### Locating a wanted shear modulus among crystals of three elements

The task in this entry is to find, among 12 crystals of three elements, one whose shear modulus is 62.28 GPa within 3.00 GPa. Each candidate is calculated separately with SevenNet-l3i5 in SevenNet. From earlier calculations, the candidates have the mean nearest-neighbour distances shown here.

```
candidate  structure  mean nearest-neighbour distance (Å)
Nb2Al3C4    P6_3/mmc                                 2.06
Ni2RuSi6      I4/mmm                                 2.36
LiGaSe2         Ima2                                 2.42
NbGaO4          P2/c                                 1.95
Na3NbS4        P-43m                                 2.50
Ti7CrN8        P-3m1                                 2.13
MnAl3Ni4       Im-3m                                 2.50
ScTaO4         I-4m2                                 2.01
IrWO4           Cmmm                                 2.03
Sr5AlHg4      P4/mmm                                 3.47
Co2NiSn       P4/mmm                                 2.63
GeSnPb2         P3m1                                 2.81
```

The choice is guided by a trend seen earlier for crystals of three elements. Where the mean nearest-neighbour distance is larger, the shear modulus is mostly lower. A first calculation, for Ni2RuSi6, gives a shear modulus of 26.28 GPa. The result stays under the target, so the next candidate should have a smaller mean nearest-neighbour distance. For ScTaO4, with 2.01 Å, I get 51.15 GPa. That is too low, so I turn to a crystal with a smaller mean nearest-neighbour distance: NbGaO4, whose mean nearest-neighbour distance is 1.95 Å. It gives 62.17 GPa. With this result the crystal matches the target, and I stop.